# HgS (wurtzite) and its mean nearest-neighbour distance: a scan of strain along [11-20] under uniaxial stress

At which strain along [11-20] under uniaxial stress does the mean nearest-neighbour distance of HgS (wurtzite) come to 2.5688 Å, within 0.0008 Å? Calculations with PET-MAD-S 1.6, run in UPET 0.3.1, are used to find out. Runs can be carried out at -3.6, -2.4, -1.2 and 0 %, and nowhere in between.

The first run, at -2.4 %, gives 2.5585 Å.

At this stage the result is too low. It is known that stretching a crystal usually moves its atoms apart, so the search moved to 0 %, which gave 2.5688 Å. This lies within the tolerance, so the search ends here.